### Matching a target surface energy within a set of films with (11-20) faces that contain silicon

We sought, among 11 films with (11-20) faces that contain silicon, one with a surface energy of 0.47 J/m², within 0.05 J/m². The surface energy was calculated for one candidate at a time, using PET-OMat-S in UPET.

As a starting point, the following table gives the mean nearest-neighbour distance of each candidate from earlier calculations.

| candidate | crystal structure | film | mean nearest-neighbour distance (Å) |
|---|---|---|---|
| SrAlCdSi2(11-20) | P3m1 | 4.3 Å | 2.6367 |
| TiTaSi2(11-20) | R-3m | 5.4 Å | 2.5056 |
| CaSiGe(11-20) | R3m | 3.9 Å | 2.5619 |
| FeCoSi4(11-20) | R-3m | 3.8 Å | 2.2967 |
| SiGe2Pb(11-20) | R3m | 6.3 Å | 2.4894 |
| VSiC2(11-20) | R3m | 6.2 Å | 1.8477 |
| YTaBe2Si2(11-20) | P-3m1 | 3.7 Å | 2.3890 |
| Mg4SiGe(11-20) | R-3m | 9.0 Å | 2.7109 |
| LuSi2(11-20) | P6/mmm | 4.1 Å | 2.6252 |
| PdRuSi4(11-20) | R-3m | 4.0 Å | 2.4059 |
| Ba2SrSi6(11-20) | P-3m1 | 8.0 Å | 2.7454 |

Earlier results for films with (11-20) faces that contain silicon show that those with a larger mean nearest-neighbour distance mostly have a lower surface energy, and this trend guided the choice of candidates.

1. For FeCoSi4(11-20), the first candidate, the calculated surface energy is 1.55 J/m².
2. Being too high, the value calls for a larger mean nearest-neighbour distance. For Ba2SrSi6(11-20), with 2.7454 Å, the result is 0.50 J/m².

With this result within the tolerance, the crystal meets the target of 0.47 J/m², and no further candidates were examined.